### Choice of biaxial strain in the (001) plane for a target volume per atom in ZrI4 (C2/c)

At what biaxial strain in the (001) plane does ZrI4 (C2/c) have a volume per atom of 38.57 Å³, to within 0.09 Å³? I find out with calculations in VASP 6.6.1, using PBE+D3(BJ). The available settings are limited to -2.25, -1.5, -0.75 and 0 %. No other settings can be run.

Beginning with 0 %, I get 39.28 Å³.

So far the result is too high. It is known that stretching a crystal usually gives it more volume. This points me to -0.75 %, and that run gives 38.81 Å³.

The direction was right but the step too short. At -2.25 %, further on, the result is 37.91 Å³.

The linear estimate through the last two points is -1.15 %. Taking the nearest available setting, -1.5 %, I obtain 38.35 Å³.

No available setting meets the target. The neighbouring settings -1.5 % and -0.75 % give results on either side of 38.57 Å³, and neither is close enough. I report -1.5 % as the closest, with 38.35 Å³, and estimate by linear interpolation that the target would be reached at about -1.14 %.